Calculations with r2SCAN in GPAW are used to find the strain along [0001] under uniaxial stress at which the band gap of Al2O3 (R-3c) comes to 6.5 eV, within 0.1 eV. The crystal structures had been relaxed with PBE before these calculations. The choice is limited to 0, +1.5, +3 and +4.5 %, since these are the only settings at which runs can be made.

The search starts at 0 %, with a result of 6.8 eV.

The search began at the edge of the available settings, where the result came out too high. This leaves one direction open, and the run with +3 % gives 6.5 eV. The result lies within the tolerance, and the search stops here.